The goal is to find the share of Br replaced by Cl at which the band gap of CsSnBr3 (Pnma) comes to 2.68 eV, give or take 0.01 eV. The tool for this is rev-vdW-DF2, run in CP2K. The calculations could be run only at 0, 16.7, 58.3, 91.7 and 100 %.

The search begins at 58.3 %, which gives 2.58 eV. That is too low. A single run does not show which way to go, so a second run follows at 0 %. It gives 2.42 eV.

The last two runs define a straight line. It hits the target at roughly 94.7 %. At 91.7 %, the nearest setting, the value is 2.68 eV. The value at 91.7 % is 2.68 eV, close enough to 2.68 eV. The whole search needed three runs.